# Adjusting the strain along the line at right angles to a shortest lattice vector under uniaxial stress to reach a target minimum direct gap in AlCuTe2 (single layer)

In this example, the strain along the line at right angles to a shortest lattice vector under uniaxial stress is sought at which the minimum direct gap of AlCuTe2 (single layer) reaches 1.43 eV, within 0.04 eV. The question is answered by calculations with GLLB-SC in GPAW 26.7.0. The structures were not relaxed in these calculations. They had already been relaxed with PBEsol. Runs are restricted to a fixed set of settings, namely 0, +1.5, +3 and +6 %.

The first run is made at 0 %, and a value of 2.28 eV is obtained.

A value that is too high was found at the first setting, which lies at the edge of the available range. All remaining candidates are on one side of it. +1.5 % is therefore chosen, and the result is 2.08 eV.

A linear estimate from the last two runs puts the target at about +6.4 %. Since the nearest setting that can be used is +6 %, the next run is made there. It gives 1.43 eV.

The result is close enough to the target, 1.43 eV, and no further runs are needed. In total, three runs were made.